The aim is to find, among 10 films that contain selenium, one with an ionisation energy of 6.786 eV, within 0.070 eV. Candidates are calculated one after another with PBE0@PBE in GPAW. Relaxation of the structures was done earlier, using PBE.

The band gap of each candidate is known from earlier calculations:

| candidate | crystal structure | film | band gap (eV) |
|---|---|---|---|
| Zn3CdSe2S2(11-20) | P3m1 | 10.0 Å | 3.31 |
| Al2SeS(100) | Pmn2_1 | 7.5 Å | 3.00 |
| Cs3Na6B3Se2O7(100) | – | 9 Å, Se at the surface | 3.44 |
| SiSe2(110) | I-42d | 6.0 Å | 3.50 |
| ZnCd2SeS2(11-20) | P3m1 | 6.2 Å | 3.38 |
| MgZnSe2(10-10) | P6_3mc | 7.2 Å | 3.49 |
| Pb2SeS(110) | P4/mmm | 12.2 Å | 2.31 |
| Cd3Te2Se(10-10) | – | 12 Å, Se at the surface | 2.40 |
| SnPbSe2(100) | P4/nmm | 8.7 Å | 1.91 |
| Zn2TeSe(11-20) | R3m | 6.3 Å | 3.28 |

In films that contain selenium, as earlier results show, the ionisation energy mostly rises with the band gap: a larger band gap goes with a higher ionisation energy. This guides the search.

The search starts with Pb2SeS(110), which gives 5.161 eV. That is too low, so the next candidate has a larger band gap: Zn3CdSe2S2(11-20), with 3.31 eV. It gives 6.772 eV. This crystal is the one that was looked for, and the search ends after two runs.